To find which of 10 crystals that contain bromine has a longitudinal speed of sound of 3.4 km/s within 0.1 km/s, calculations with LDA in SIESTA 5.4.2 were carried out candidate by candidate.

Values of the volume per atom, obtained in earlier calculations, are available for all candidates and are listed below.

| candidate | structure | volume per atom (Å³) |
|---|---|---|
| Mg2AsBr | R3m | 27.7 |
| Cu4BrCl3 | P-43m | 18.8 |
| KBa2BrO6 | Fm-3m | 14.3 |
| LiCuBrCl | Pm | 20.3 |
| Mg4AsBr3Cl2 | P-62m | 25.3 |
| Cu4Br3Cl | P-43m | 20.5 |
| NaLiBr2 | P4/mmm | 22.0 |
| CuBr | zinc blende | 21.3 |
| Li6BrClO2 | P4/mmm | 11.4 |
| Zn2AsBr | P3m1 | 24.1 |

The selection was guided by earlier results for crystals that contain bromine, in which a larger volume per atom is mostly accompanied by a lower longitudinal speed of sound.

1. A value of 3.7 km/s was obtained for the first candidate, CuBr.
2. A crystal with a larger volume per atom was needed after this high value, and NaLiBr2, at 22.0 Å³, was calculated, giving 3.8 km/s.
3. The calculation for NaLiBr2 contradicted the rule of thumb by moving away from the target. Other factors besides the volume per atom are therefore involved, and the search was continued. As the value exceeded the target, Zn2AsBr, whose volume per atom is larger at 24.1 Å³, was calculated next and gave 3.4 km/s.

The search was accordingly concluded, this crystal being the one that was looked for.